Out of 14 crystals of three elements, which has a density of 4.877 g/cm³, within 0.200 g/cm³? I computed candidates one after another with vdW-DF in SIESTA 5.4.2.

Each candidate's mean atomic mass is known in advance:

| candidate | structure | mean atomic mass (u) |
|---|---|---|
| Li4GeS4 | Cmcm | 25.4 |
| NaScO2 | I4_1/amd | 25.0 |
| TiVO4 | I-4m2 | 27.1 |
| IrWO5 | Amm2 | 65.2 |
| NbVN2 | Imm2 | 43.0 |
| CaVO3 | cubic perovskite | 27.8 |
| CuScO2 | P6_3/mmc | 35.1 |
| LiV2O4 | spinel | 24.7 |
| VWO5 | I4mm | 45.0 |
| SnPbO3 | cubic perovskite | 74.8 |
| Ba2HfO4 | I4/mmm | 73.9 |
| AlBN2 | P3m1 | 16.5 |
| ScBN2 | Pmma | 20.9 |
| LaSO | Cmce | 62.3 |

For crystals of three elements, previous calculations show mean atomic mass and density mostly rising together: a higher mean atomic mass, a higher density. The choice follows from that.

First up: LiV2O4, giving 3.879 g/cm³. Fell short. Next, CuScO2, whose mean atomic mass is higher at 35.1 u, gives 4.313 g/cm³. A straight line through the last two results puts the target at a mean atomic mass of about 48.6 u. Closest among those left is VWO5 (45.0 u), which gives 4.358 g/cm³. Too low. A higher mean atomic mass should help, so the next candidate is LaSO, with a mean atomic mass of 62.3 u. It gives 5.008 g/cm³. That is the one, so no further candidates need to be checked.